Which of the crystals that contain aluminium has the wanted mean nearest-neighbour distance

Which of 12 crystals that contain aluminium has a mean nearest-neighbour distance of 2.589 Å, within 0.010 Å? The mean nearest-neighbour distance is calculated with PBE+D3(BJ) in CP2K, one candidate at a time. For all candidates the mean atomic mass is known beforehand. The table below gives it.

```json
[
  {"candidate": "AlGaIn2Se6 (R3)", "mean atomic mass (u)": 80.02},
  {"candidate": "Al2GaSbAs2 (Imm2)", "mean atomic mass (u)": 65.88},
  {"candidate": "Al4Te2SeS (P3m1)", "mean atomic mass (u)": 59.27},
  {"candidate": "AlInSbAs (Pmm2)", "mean atomic mass (u)": 84.62},
  {"candidate": "Al3As2P (P3m1)", "mean atomic mass (u)": 43.63},
  {"candidate": "Al2Cu (Immm)", "mean atomic mass (u)": 39.17},
  {"candidate": "Al2B2AsPN2 (P-6m2)", "mean atomic mass (u)": 26.19},
  {"candidate": "Al3InSb4 (Pmm2)", "mean atomic mass (u)": 85.35},
  {"candidate": "AlGa2As3 (Imm2)", "mean atomic mass (u)": 65.20},
  {"candidate": "AlInAs2 (P-4m2)", "mean atomic mass (u)": 72.91},
  {"candidate": "AlSb2As3 (I-4m2)", "mean atomic mass (u)": 82.54},
  {"candidate": "Zn5AlAgSn (R3m)", "mean atomic mass (u)": 72.56}
]
```

For crystals that contain aluminium, previous results suggest a simple guide: where the mean atomic mass is higher, the mean nearest-neighbour distance is mostly larger as well. The candidates are picked with this in mind.

The first candidate is Al2GaSbAs2, with a mean nearest-neighbour distance of 2.487 Å. The result falls short, and the next choice is AlInAs2, whose mean atomic mass of 72.91 u is higher. It yields 2.516 Å. Since the result lies below the target, we turn to a crystal with a higher mean atomic mass. This is AlGaIn2Se6, at 80.02 u, and it gives 2.583 Å. The search ends with this crystal, after three runs.